Using HSE06+D3 in VASP, we searched for the pressure giving an extinction coefficient at 193 nm of 0.160 for GeCl3 (R-3), to within 0.006. The available runs covered 0, 1, 2, 3 and 4 GPa and no other settings.

A first run at 0 GPa gave 0.086. Because the first run, at an extreme setting, already gave a value that was too low, the search could only move in one direction. 1 GPa came next and gave 0.133. From a straight line through the last two points, the target lay at about 1.6 GPa. The run at 2 GPa, the nearest setting, gave 0.160. That result lay close enough to the target of 0.160, so no further runs were made.